**Matching a wanted band gap among crystals that contain indium**

This section looks for one among 9 crystals that contain indium with a band gap of 2.17 eV, within 0.10 eV. Candidates are calculated one at a time with r2SCAN in VASP. The crystal structures had been relaxed with PBEsol before these calculations.

The table lists each candidate with its mean atomic mass, which is already known.

| candidate | structure | mean atomic mass (u) |
|---|---|---|
| Sc2AlInN4 | R3m | 36.0 |
| ScInO3 | C2/m | 41.6 |
| GaIn6As5N2 | R3m | 82.9 |
| Al3InN4 | Cm | 31.5 |
| AlGaInN3 | P2_1 | 42.3 |
| AlGa4InN6 | P3m1 | 42.1 |
| InAs | wurtzite | 94.9 |
| InCuAgPt | Pmmm | 120.3 |
| Mg3AlInO6 | R3m | 28.2 |

Earlier results for crystals that contain indium show that those with a higher mean atomic mass mostly have a smaller band gap. This guides the choice.

The first candidate is InCuAgPt. Its band gap comes out as 0.00 eV.

This is too low. So the next candidate should have a lower mean atomic mass. It is GaIn6As5N2, with a mean atomic mass of 82.9 u. It gives 0.00 eV.

The result is too low. The next candidate is Mg3AlInO6, with a lower mean atomic mass of 28.2 u. It gives 2.15 eV.

This is the crystal that was looked for. The search ends here.